## A target substitution energy sought across gold-doped crystals

This entry documents a search among 11 gold-doped crystals for a substitution energy of −0.760 eV (tolerance 0.100 eV), evaluating candidates individually with PBE in VASP. Values of distance to the site's neighbours from earlier calculations are available for all candidates and are shown here.

```
candidate  crystal structure                                                                defect  mean distance to neighbours (Å)
AlRu               CsCl type                                            Au-doped, cell of 32 atoms                             2.69
BeBr2                 P3_121                                            Au-doped, cell of 27 atoms                             2.65
VInCd2As4                I-4                                            Au-doped, cell of 32 atoms                             2.58
SnPb2S3                P-3m1                                            Au-doped, cell of 24 atoms                             2.89
TaAl3             Cu3Au type                                            Au-doped, cell of 32 atoms                             2.85
SrIr2            cubic Laves                                            Au-doped, cell of 24 atoms                             2.84
CdZnS2                 P-4m2   Au-doped, −1.5% biaxial strain in the (001) plane, cell of 32 atoms                             2.49
TaRu3             Cu3Au type                                            Au-doped, cell of 32 atoms                             2.80
Ta                       bcc                                            Au-doped, cell of 32 atoms                             2.90
CoNi3Si8                Cmmm                                            Au-doped, cell of 24 atoms                             2.53
TiNiSn                 I-4m2  Au-doped, +0.75% biaxial strain in the (001) plane, cell of 24 atoms                             2.71
```

The choice of candidate is guided by earlier results for gold-doped crystals: where the distance to the site's neighbours is larger, the substitution energy is mostly lower.

1. The search starts with Au-doped CoNi3Si8, which gives 2.397 eV.
2. To bring the result down, a crystal with a larger distance to the site's neighbours is chosen, namely Au-doped TaAl3 at 2.85 Å, and it yields −0.822 eV.

This crystal is the one that was sought, and the search ends here.